### Finding the biaxial strain in the (001) plane that gives Sr2TiNbO6 (I4/m) its target mean nearest-neighbour distance

This memo tracks a search: for Sr2TiNbO6 (I4/m), what biaxial strain in the (001) plane brings the mean nearest-neighbour distance to 2.1508 Å within 0.0020 Å? Each run uses SevenNet-0 in SevenNet 0.13.0. For this study, runs are limited to 0, +1, +2 and +3 %, with nothing in between.

Our first run is at 0 %. It comes out at 2.1348 Å. So far the result is too low. We know that stretching a crystal usually moves its atoms apart, so that points to +1 % as the next setting. It gives 2.1423 Å.

From the last two runs, a linear estimate lands at about +2.1 %. The closest setting we can use is +2 %. Result: 2.1505 Å. That is inside the tolerance, so the search stops here after three runs.